## Locating a target lattice parameter c for Cd4HgSe4S (R3m) by scanning the pressure

At which pressure does Cd4HgSe4S (R3m) attain a lattice parameter c of 51.7709 Å, within 0.0800 Å? PBEsol calculations in Quantum ESPRESSO address this. Runs are available at 0, 2, 4 and 6 GPa and at no intermediate values.

We start at 4 GPa and obtain 51.2507 Å. Because pressure usually shortens the lattice parameters, a result that is too low points to 0 GPa as the next setting. This run gives 52.3633 Å. Linear estimation from the last two points suggests about 2.1 GPa, so 2 GPa is run next, yielding 51.7599 Å. Agreement with the target of 51.7709 Å is within the tolerance, which concludes the search after three runs.